Locating the biaxial strain in the (0001) plane at which Ga3InSe4 (P3m1) attains a given density

Calculations with PBE+D3(BJ) in GPAW 26.7.0 are used to locate the biaxial strain in the (0001) plane at which the density of Ga3InSe4 (P3m1) reaches 5.29 g/cm³ to within 0.01 g/cm³. Runs are limited to -1.5, -1, -0.5 and 0 %, and no intermediate settings are available.

A first calculation is made at -0.5 % and gives 5.22 g/cm³. Physically, stretching a crystal usually lowers its density. As the value so far is too low, the next run was made with -1.5 %, which yields 5.30 g/cm³. This lies within the tolerance, and the search is complete after two runs in total.